# Minimum direct gap across crystals that contain phosphorus

Among 16 crystals that contain phosphorus, I searched for one with a minimum direct gap of 0.41 eV, within 0.07 eV. The calculations used r2SCAN in the unnamed plane-wave code, one candidate per run.

I looked up the volume per atom for each candidate in earlier calculations. The table below lists them.

```
candidate     structure  volume per atom (Å³)
SiBPN4               R3                 11.72
K4CdP2             R-3m                 36.09
Mg3P2             P-3m1                 19.44
CuAu2PS4            I-4                 19.56
Ga4AsP3            P3m1                 20.85
AlGaIn2P4          P3m1                 23.02
Al5As2P3          I-4m2                 21.45
GaIn3P4             R3m                 24.38
SrCd2AsP           P4mm                 27.99
InP         zinc blende                 25.76
Al2In4AsP5         Pmm2                 24.28
Ba4P2O             Cmce                 31.91
Al6Sb2AsP3         P3m1                 23.70
AlGa3As2P2          R3m                 21.53
Y4P2Te3           P-43m                 37.14
MgSiAsP      I2_12_12_1                 22.07
```

I went by a trend seen in earlier results for crystals that contain phosphorus. Those with a larger volume per atom mostly have a smaller minimum direct gap.

1. I started with MgSiAsP, which gives 1.56 eV.
2. The result is above the target. I moved to a crystal with a larger volume per atom, SrCd2AsP with 27.99 Å³. It comes out at 1.11 eV.
3. That is too high. So the next candidate has a larger volume per atom: Ba4P2O, at 31.91 Å³. It gives 1.28 eV.
4. The rule of thumb doesn't hold for Ba4P2O. Its result moved away from the target, so volume per atom is not the whole story. To lower the result, the next crystal has a larger volume per atom: Y4P2Te3, at 37.14 Å³. Its calculation gives 0.36 eV.

That settles it, after four runs in total.